A minimum direct gap of 1.86 eV, within 0.05 eV, is targeted for Si (P6_3/mmc) by varying the thickness of a hydrogen-capped film with (11-20) faces. All runs were made in GPAW 26.7.0 with LDA. The available settings are limited to 5.7, 7.6, 9.5 and 11.4 Å.

At 9.5 Å, a value of 1.47 eV is obtained.

Because the value lies below the target and the direction is unknown after one run, a run at 5.7 Å followed. It gives 2.21 eV.

Since the target falls between the values obtained at 5.7 Å and 9.5 Å, a run at 7.6 Å was made, giving 1.83 eV.

That lies within the tolerance, and no further runs were needed.